Tuning the volume per atom of Ni3Sn2Bi2 (C2/m) by biaxial strain in the (001) plane

I sought the biaxial strain in the (001) plane at which the volume per atom of Ni3Sn2Bi2 (C2/m) comes to 18.800 Å³ with a tolerance of 0.030 Å³, running PBEsol calculations in VASP at several settings. Calculations are available only at the following settings: -1.5, -0.75, 0, +0.75 and +1.5 %.

The first run, at -1.5 %, gives 18.655 Å³.

The value so far is too low. Since stretching a crystal usually gives it more volume, I move to 0 %, which gives 18.926 Å³.

Drawing a straight line through the two most recent points, I expect the target at about -0.70 %. The nearest setting I can use is -0.75 %, giving 18.790 Å³.

This lies within the tolerance of the target, so I end the search here, after three runs.

Every run mentioned above is listed in the next table, in the sequence in which I carried them out.

```
strain (%)  volume per atom (Å³)
-1.5                      18.655
0                         18.926
-0.75                     18.790
```